An effective hole mass of 1.281 mₑ, within 0.060 mₑ, is the target of this search among 8 crystals of four elements. For each candidate, the effective hole mass is obtained from a separate HSE06 calculation in the unnamed plane-wave code. Prior to these calculations, all structures were relaxed with PBEsol. Earlier calculations provide the minimum direct gap for each candidate. These values are collected below.

```
candidate           minimum direct gap (eV)
Cd2Sn2Sb3P (C2)                        0.34
Mg2ZnHg3O6 (C2/m)                      3.15
La2MgHfO6 (R3)                         6.44
Mg2CdHg3O6 (C2/m)                      3.14
Cd2Si2Sb3P (C2)                        1.12
TiMnRhGe (F-43m)                       1.53
Tl2HgSiTe4 (I-42m)                     0.84
Sr2ZnAsP (Cmc2_1)                      1.32
```

Candidates are selected using a trend found in earlier results for crystals of four elements: those with a larger minimum direct gap mostly have a larger effective hole mass.

A first calculation is made for TiMnRhGe, yielding 0.358 mₑ. A larger minimum direct gap is sought in the next candidate because the last result lies below the target. This leads to Mg2ZnHg3O6, with 3.15 eV, which gives 1.624 mₑ. A linear estimate from the last two results places the target near a minimum direct gap of 2.71 eV. The closest remaining candidate is Mg2CdHg3O6, at 3.14 eV, which yields 1.569 mₑ. The search was ended at this stage. According to the guiding rule and the values computed so far, a minimum direct gap between 1.53 eV and 3.14 eV would be required. None of the untried candidates has a minimum direct gap in that range. The closest value, 1.569 mₑ, was obtained for Mg2CdHg3O6.